Screening crystals that contain sodium by band gap

This exercise looks for a band gap of 2.12 eV, within 0.20 eV, among 10 crystals that contain sodium. Candidates are run one after the other with LDA in VASP.

For each candidate the formation energy is already known from previous calculations, as shown below.

| candidate | structure | formation energy (eV/atom) |
|---|---|---|
| NaMg2Zn2 | I4/mmm | 0.14 |
| BaNaTi2O6 | P4/mmm | -3.06 |
| Na2SiO3 | Cmc2_1 | -2.65 |
| NaLaTi2O6 | P4/mmm | -3.46 |
| NaAg2Au2P4 | P-3m1 | 0.03 |
| NaSbF4 | R-3m | -2.63 |
| CsNa4 | Immm | 0.04 |
| Cs2NaScF6 | Fm-3m | -3.56 |
| NaInF4 | R-3m | -2.82 |
| KNa2BN2 | I4/mmm | -0.70 |

Among crystals that contain sodium, a higher formation energy has mostly gone with a smaller band gap in earlier results. The search uses this to choose candidates.

First we calculate BaNaTi2O6: the band gap is 0.00 eV. We need a higher value and therefore a lower formation energy. The next candidate, Cs2NaScF6 (-3.56 eV/atom), yields 7.06 eV. Drawing a straight line through the last two results gives a formation energy of about -3.21 eV/atom for the target. Next, then, is NaLaTi2O6 (-3.46 eV/atom), with 1.93 eV. The search ends with this crystal, which meets the target after three runs.